In this part I wanted to find out which of 17 crystals of space group P4/mmm has a longitudinal speed of sound of 9.32 km/s, within 0.07 km/s. I calculated the longitudinal speed of sound for one candidate at a time with rigid-ion Morse in LAMMPS 22 Jul 2025.

Since the mean atomic mass was already available for all candidates, I collected it in this table.

| candidate | mean atomic mass (u) |
|---|---|
| Ba4CaSn5O15 | 56.92 |
| Sr3Zr2SnO9 | 47.20 |
| Ba2ZrSnO6 | 58.06 |
| BaCaZr2O6 | 45.59 |
| Sr3ZrTi2O9 | 39.59 |
| SrZrAl2O6 | 32.88 |
| Ba2SrZr3O9 | 52.00 |
| SrCaTi2O6 | 31.94 |
| Sr2SiGeO6 | 37.19 |
| SrCaZr2O6 | 40.61 |
| Sr2ZrSnO6 | 48.12 |
| Ba3Zr2TiO9 | 52.42 |
| SrCaGe2O6 | 36.90 |
| CaTi2ZnO6 | 29.72 |
| Mg3ZnO4 | 25.29 |
| Ca2TiSiO6 | 25.21 |
| Ba3Ti2SnO9 | 51.36 |

Earlier results for crystals of space group P4/mmm show that those with a higher mean atomic mass mostly have a lower longitudinal speed of sound. I used this to guide my choice.

My first calculation was for SrZrAl2O6, with a result of 7.74 km/s. To bring the result up, I went to Ca2TiSiO6, which has a lower mean atomic mass (25.21 u). Its result was 9.35 km/s. That meets the target of 9.32 km/s within the tolerance, so this is the crystal I wanted, found after two runs.